Searching crystals that contain indium for a target basal-plane Drude plasma energy

Which of 9 crystals that contain indium has a basal-plane Drude plasma energy of 3.6 eV, to within 0.2 eV? The basal-plane Drude plasma energy is calculated for one candidate at a time, with PBEsol in Quantum ESPRESSO 7.5.

The table below lists the Fermi velocity of every candidate, taken from earlier calculations.

```
candidate  structure  mean Fermi velocity (×10⁵ m/s)
AlInP2          R-3m                             5.8
InCd2N          R-3m                             5.2
TiIn2         I4/mmm                             3.8
InCu2N          R-3m                             5.7
InBP2           R-3m                             9.6
InPd         WC type                             7.6
Ti2InN           R3m                             2.6
Zn2InN          R-3m                             6.1
Mg2InN          R-3m                             5.5
```

Previous work on crystals that contain indium shows that a higher Fermi velocity mostly comes with a higher basal-plane Drude plasma energy, which gives us a sensible order in which to try the candidates. The first candidate is InBP2, whose basal-plane Drude plasma energy comes out at 8.4 eV. Too high. A lower Fermi velocity should help, so Ti2InN is next, with a Fermi velocity of 2.6 ×10⁵ m/s. It gives 3.6 eV. This crystal meets the requirement, so no further candidates need to be checked.